Among 11 films with (010) faces, one with an ionisation energy of 4.038 eV, within 0.100 eV, is sought. The ionisation energy is calculated for one candidate after another with PW91 in SIESTA. Relaxation of the structures had been carried out beforehand with PBEsol.

The band gap of each candidate is known from earlier calculations and is listed below.

| candidate | crystal structure | film | band gap (eV) |
|---|---|---|---|
| Cu2GeS3(010) | Cc | 16.7 Å | 0.54 |
| Li2NbSbO6(010) | Amm2 | 6.6 Å | 2.19 |
| RbKCu2O4(010) | Amm2 | 9.4 Å | 0.26 |
| RbHfAgTe3(010) | P2_1/m | 8.3 Å | 1.20 |
| AlGaS3(010) | C2/m | 7.2 Å | 1.09 |
| MgZnO2(010) | C2/m | 4.5 Å | 0.19 |
| LiAsSe2(010) | Cc | 10.8 Å | 0.83 |
| SiGeO4(010) | P2_1/c | 8.7 Å | 2.82 |
| Si2N2O(010) | Cmc2_1 | 8.3 Å | 3.04 |
| Ba2LaTaO6(010) | C2/m | 6.1 Å | 2.62 |
| GaInN2(010) | Cm | 5.0 Å | 0.68 |

For films with (010) faces, a larger band gap has mostly been found together with a higher ionisation energy. The next candidate is chosen on this basis.

As the first candidate, SiGeO4(010) is calculated, and its ionisation energy comes out as 8.373 eV.

As the value is too high, MgZnO2(010) is calculated next, its band gap being smaller at 0.19 eV. The result is 4.046 eV.

This crystal matches the target of 4.038 eV, and the search is stopped.